**Screening films with (100) faces that contain germanium for a chosen ionisation energy**

Which of 9 films with (100) faces that contain germanium has an ionisation energy of 4.505 eV, within 0.070 eV? To answer this, we calculate the ionisation energy of one candidate after another with PBEsol in VASP 6.6.1.

We begin from the values of band gap found in earlier calculations, which are given for each candidate in the table.

```
candidate,crystal structure,film,band gap (eV)
Sc2GeTe4(100),I-4m2,14.6 Å,0.453
SiGe3Sn2(100),Imm2,"8.3 Å, H-capped",0.413
SiGe3(100),P-4m2,"13.9 Å, H-capped",0.762
SiGe5(100),Imm2,"8.0 Å, H-capped",1.075
Zn2GeSnAs4(100),I-4,5.7 Å,0.165
Si2Ge3Sn(100),I-4m2,"4.1 Å, H-capped",1.378
GeO2(100),P4_32_12,5.0 Å,3.418
Li2GePbS4(100),I-42m,13.0 Å,2.000
Si5Ge(100),Imm2,"3.9 Å, H-capped",1.987
```

The choice is guided by a tendency seen in earlier results for films with (100) faces that contain germanium: a larger band gap mostly goes with a higher ionisation energy.

The first candidate is Si5Ge(100). Its ionisation energy comes out as 5.048 eV. Since the value is too high, the next candidate should have a smaller band gap. We choose SiGe5(100) (1.075 eV), which gives 4.463 eV. With 4.463 eV, SiGe5(100) meets the target of 4.505 eV. The search required two runs.